The question here is which strain along [0001] under uniaxial stress brings the density of Zn2TeSe (P3m1) to 5.221 g/cm³, within 0.004 g/cm³. We answer it with PBE calculations in GPAW. The choice is limited to the settings that can actually be calculated, namely 0, +1, +2 and +3 %.

A first calculation at +2 % yields 5.252 g/cm³. The value so far is too high. Since stretching a crystal usually lowers its density, the next setting to try is +3 %, which gives 5.221 g/cm³. This is close enough to the target of 5.221 g/cm³, and the search stops.